# Finding a target Fermi velocity in crystals of space group Pmmm

The task is to find, among 9 crystals of space group Pmmm, a crystal with a Fermi velocity of 7.53 ×10⁵ m/s, give or take 0.10 ×10⁵ m/s. We compute the candidates one by one with WC in FLEUR. Geometries were taken from an earlier relaxation with r2SCAN. The table lists the known mean atomic mass of every candidate.

| candidate | mean atomic mass (u) |
|---|---|
| TaW2Mo | 161.15 |
| TaVW2 | 149.89 |
| ZrTiSiGe | 59.95 |
| ZrTaSiGe | 93.22 |
| TiTaW2 | 149.12 |
| AlCuRuW | 93.86 |
| NbCoAgRh | 90.65 |
| Ti2AlCu | 46.57 |
| AlCuAgPt | 98.37 |

In crystals of space group Pmmm, a higher Fermi velocity mostly goes with a higher mean atomic mass, according to earlier results. This guides the search.

For ZrTiSiGe, the first candidate, the Fermi velocity is 3.62 ×10⁵ m/s.

Too low. Next is TaVW2, whose mean atomic mass is higher, at 149.89 u. The result is 4.99 ×10⁵ m/s.

This is too low, so we pick a crystal with a higher mean atomic mass: TaW2Mo, at 161.15 u. It gives 7.51 ×10⁵ m/s.

That matches 7.53 ×10⁵ m/s. The search ends after three runs.